Question: at which share of Co replaced by Ni does the mean nearest-neighbour distance of Fe3Co5 (Amm2) reach 2.447 Å, within 0.002 Å? I answer it with PET-OMat-S calculations in UPET. The settings available to me are 0, 20, 60, 80 and 100 %, and no others.

Starting point: 100 %, giving 2.441 Å. The first run already sat at an end of the available settings and gave a value that is too low. Only one direction is left to try. I took 80 %, which gives 2.442 Å. Still short of the target in the same direction, so next is 60 %. Result: 2.448 Å. That is inside the tolerance, and I need no further runs.